Matching a target effective electron mass within a set of crystals that contain cadmium

This section searches 8 crystals that contain cadmium for an effective electron mass of 0.062 mₑ within 0.004 mₑ. Each candidate is calculated in turn with PBEsol+D3(BJ) in GPAW 26.7.0. Before these calculations, the crystal structures are relaxed with PBE. The table below collects the band gap of every candidate from earlier calculations.

| candidate | structure | band gap (eV) |
|---|---|---|
| MgZn2CdS4 | Pm | 1.764 |
| MgZnCdHgSe4 | Pm | 0.467 |
| MgZnCd2O4 | Pm | 0.421 |
| Zn5CdSe2S4 | P3m1 | 1.159 |
| Mg3Cd3Te5Se | P3m1 | 1.033 |
| Cd8TeSe3S4 | P3m1 | 0.386 |
| Mg3Zn2CdO6 | Cm | 1.282 |
| MgZn2CdS4 | P3m1 | 1.459 |

Earlier results for crystals that contain cadmium show that those with a larger band gap mostly have a larger effective electron mass. This guides the choice of candidates.

We calculate MgZn2CdS4 (Pm) first and obtain 0.170 mₑ. To bring the result down, we take a crystal with a smaller band gap, namely Mg3Cd3Te5Se at 1.033 eV. Its result is 0.108 mₑ. A straight line through the last two results puts the target at a band gap of about 0.491 eV. Of the remaining candidates, MgZnCdHgSe4 comes closest, with 0.467 eV, and gives 0.064 mₑ. The result matches the target within the tolerance, which identifies this crystal as the one sought.